**Setting the volume per atom of FeCoNi (Imm2) by strain along [100] under uniaxial stress**

The task is to determine the strain along [100] under uniaxial stress that brings the volume per atom of FeCoNi (Imm2) to 10.724 Å³ within 0.008 Å³. All runs use PBEsol in VASP. The set of permitted settings is -2, -1, 0, +1 and +2 %. Runs outside this set are not possible.

The first run, at 0 %, gives 10.657 Å³. Status: too low. Because stretching a crystal usually gives it more volume, the search moves to +1 %, which yields 10.695 Å³.

The last two runs, joined by a straight line, give an estimate of about +1.8 %. The next run is at +2 %, the nearest setting available, and gives 10.729 Å³. This is within tolerance of the target, and the search ends.